The following question is considered: at which biaxial strain in the (010) plane is a mean nearest-neighbour distance of 2.4418 Å obtained for SiGe11 (Cm), within 0.0010 Å? It is answered by calculations with PET-OMAD-S in UPET. The settings open to calculation are restricted to -1, -0.5, 0, +0.5 and +1 %.

A first calculation is made at 0 %, giving 2.4358 Å. Because the current result is too low and stretching a crystal usually moves its atoms apart, the search proceeds to +0.5 %. The value found there is 2.4418 Å. The tolerance is thereby met, and no further runs are needed.